At which biaxial strain in the (001) plane does the volume per atom of Pb3SeS2 (I4/mmm) reach 29.232 Å³, within 0.060 Å³? I answer this question with SevenNet-l3i5 calculations in SevenNet 0.13.0. For this question, I am limited to 0, +0.8, +1.6 and +2.4 %.

At 0 % the calculation gives 28.103 Å³. My result is too low at this point. Since stretching a crystal usually gives it more volume, the next setting should be +0.8 %. It gives 28.469 Å³. A linear estimate based on the last two runs gives about +2.47 %. Since +2.4 % is the nearest setting available, I run it and find 29.228 Å³. With this I have reached 29.232 Å³ within the tolerance, after three runs in all.